Among 11 crystals that contain germanium, I look for one with a maximum zone-centre phonon frequency without LO shift of 856.3 cm⁻¹, allowing 20.0 cm⁻¹ either way. Each candidate is calculated separately with PET-OMat-S in UPET 0.3.1.

The table shows the mean nearest-neighbour distance of the candidates, taken from earlier calculations.

```
candidate	mean nearest-neighbour distance (Å)
Si2Ge3Sn (P3m1)	2.4680
Nb4Co4SiGe3 (P-43m)	2.4599
HfNb5Ge3C3 (P3m1)	2.2935
Mn3Ni3Ge2 (Amm2)	2.4961
TiTaSi2Ge2 (C2)	2.5986
Ge7C5 (R3)	1.8638
Si5GeC4 (R3m)	1.9478
CaGe4S5 (I4/mmm)	2.6216
NiPd5Si2Ge (Amm2)	2.4248
PtGe2Te3 (Immm)	2.8461
Hf2NbGeO8 (Pmm2)	2.0083
```

I choose the next candidate using a trend from earlier results: in crystals that contain germanium, a larger mean nearest-neighbour distance mostly comes with a lower maximum zone-centre phonon frequency without LO shift.

For PtGe2Te3, the first crystal I calculate, the result is 134.6 cm⁻¹. The result lies below the target. Next I take Si5GeC4, with a smaller mean nearest-neighbour distance of 1.9478 Å, and obtain 864.1 cm⁻¹. That matches the target of 856.3 cm⁻¹, and I stop after two runs.